The task is to find, among 10 crystals of space group P2/m, a crystal with a maximum zone-centre phonon frequency without LO shift of 646 cm⁻¹. The tolerance is 20 cm⁻¹. The calculations use PET-OMat-S in UPET, one candidate at a time. The table below lists the mean atomic mass of each candidate. These values are already known.

```
candidate  mean atomic mass (u)
ScAl2InN4                  33.7
Nb6CN5                     53.3
Fe3CoPt8                  148.9
Co2CuAg                    72.3
AgAu3Sn4                  146.7
AlCu2Ag                    65.5
Hf4Si3Ge                  108.9
Ge4Te2SeS                  82.1
VCuI2F                     77.5
ZrTi2WN4                   53.4
```

For crystals of space group P2/m, earlier results link mean atomic mass and maximum zone-centre phonon frequency without LO shift. When the mean atomic mass is higher, the maximum zone-centre phonon frequency without LO shift is mostly lower. This guides the search.

First, AlCu2Ag is calculated. Its maximum zone-centre phonon frequency without LO shift is 289 cm⁻¹. The result is too low. The search moves to a lower mean atomic mass. The next candidate is ScAl2InN4, at 33.7 u. It yields 638 cm⁻¹. The value meets the target of 646 cm⁻¹. The search ends with this crystal.